Matching a required formation energy within crystals that contain selenium

The search covers 14 crystals that contain selenium and seeks a formation energy of -0.30 eV/atom, within 0.02 eV/atom. The formation energy of each candidate is calculated separately with PBE+D3 in SIESTA. The candidates and their known mean atomic mass are listed in the table below.

| candidate | mean atomic mass (u) |
|---|---|
| Zn7Se2S5 (I-4m2) | 55 |
| MgZnSe2 (R3m) | 62 |
| Ga2SeS (P-6m2) | 63 |
| Cd6TeSeS4 (R3) | 84 |
| Hg6PbSe7 (R3m) | 140 |
| Cd7Se2S5 (I-4m2) | 79 |
| Na2Ag2TeSe (P4mm) | 78 |
| Ga3In5Se5S3 (Pm) | 80 |
| BiSbTe2Se (P2/m) | 133 |
| Hg7Se2S5 (I-4m2) | 123 |
| Ba2H3Se6N (P-62m) | 64 |
| Zn2TeSe (P3m1) | 84 |
| Zn4TeSe3 (P-43m) | 78 |
| In2SeS (P-6m2) | 85 |

For crystals that contain selenium, earlier results indicate that the mean atomic mass and the formation energy mostly rise together: a higher mean atomic mass tends to accompany a higher formation energy. The choice of candidates follows this.

For Ga2SeS, the first candidate, the calculation gives -0.68 eV/atom.

Because the result is too low, Hg7Se2S5 is calculated next. Its mean atomic mass of 123 u is higher, and it yields -0.31 eV/atom.

This crystal fulfils the condition, which concludes the search.